Which of the crystals that contain nickel reaches the wanted formation energy

The goal is to find, among 13 crystals that contain nickel, one with a formation energy of -0.8263 eV/atom ± 0.0400 eV/atom. Each candidate is calculated with MS-B86bl in VASP. The mean atomic mass is available for each candidate beforehand:

| candidate | structure | mean atomic mass (u) |
|---|---|---|
| NiPd3Si8 | Pm-3m | 50.2 |
| Ni2BC | C2/m | 35.1 |
| NbNiGe | P6_3mc | 74.7 |
| TiAlNiCu | F-43m | 49.3 |
| ZrNi4Cu | F-43m | 64.9 |
| NiC | Cmcm | 35.4 |
| ZrInNi4 | F-43m | 73.5 |
| ZrZnNi4 | F-43m | 65.2 |
| HfNiGe | P6_3mc | 103.3 |
| AlFeNiIr | Pmmm | 83.4 |
| ZrNiGe | P6_3mc | 74.2 |
| ZrNi4Sn | F-43m | 74.1 |
| AlNiCuIr | Pmmm | 85.4 |

For crystals that contain nickel, earlier results link a higher mean atomic mass to a lower formation energy in most cases. This trend guides which candidate is tried next.

1. We start with NbNiGe. Its formation energy comes out as -0.4843 eV/atom.
2. Above the target, so the search turns to a higher mean atomic mass. AlNiCuIr, at 85.4 u, yields -0.3989 eV/atom.
3. Contrary to the rule of thumb, AlNiCuIr moved the result away from the target. The mean atomic mass alone does not decide. Since the value is too high, we choose HfNiGe, whose mean atomic mass is higher at 103.3 u. The result is -0.7922 eV/atom.

This is the crystal the search was looking for.